**Finding the strain along [010] under uniaxial stress that gives Si2GeSnO8 (Pmmm) a desired minimum direct gap**

The aim here is to find the strain along [010] under uniaxial stress at which Si2GeSnO8 (Pmmm) has a minimum direct gap of 2.224 eV to within 0.005 eV. We address this with PBEsol in GPAW. Runs are available at 0, +0.5, +1 and +1.5 % and at no other settings.

A first run at 0 % returns 2.287 eV.

Because the first run was already at a limit of the range and came out too high, the remaining choices all fall on one side. +1 % was next in line and produced 2.224 eV. With 2.224 eV at +1 %, the target of 2.224 eV is met. The search took two runs.